At what pressure does the mean nearest-neighbour distance of RbTe2Se6 (R-3m) come to 2.6917 Å? A result within 0.0020 Å is accepted, and each run is made with r2SCAN in VASP 6.6.1. Calculations can be carried out at the following settings only: 0, 1, 2 and 3 GPa.

The search is begun at 0 GPa, where 2.7159 Å is found. It is known that pressure usually brings the atoms closer together. With the current value too high, the setting is therefore moved to 1 GPa, and 2.7042 Å is obtained. From a linear estimate based on the last two results, the target should be reached near 2.1 GPa. The run is therefore made at 2 GPa, the closest setting available, and 2.6923 Å is obtained. The result agrees with the target within the tolerance, so the search is stopped after three runs.

The table below lists the runs described above, in the order in which they were performed.

| pressure (GPa) | mean nearest-neighbour distance (Å) |
|---|---|
| 0 | 2.7159 |
| 1 | 2.7042 |
| 2 | 2.6923 |